A value of the biaxial strain in the (001) plane is sought for which Sr2TiNbO6 (P4/mmm) has a mean nearest-neighbour distance of 2.099 Å, within 0.003 Å. The mean nearest-neighbour distance is calculated with r2SCAN using the unnamed plane-wave code. Calculations are available only at the settings -3, -1.5, 0, +1.5 and +3 %.

A first calculation is made at 0 %, with the result 2.148 Å. The current value being too high, the next setting is taken on the side indicated by the fact that stretching a crystal usually moves its atoms apart. At -3 %, 2.099 Å is found. The target of 2.099 Å is thus reached within the tolerance, and the search ends here.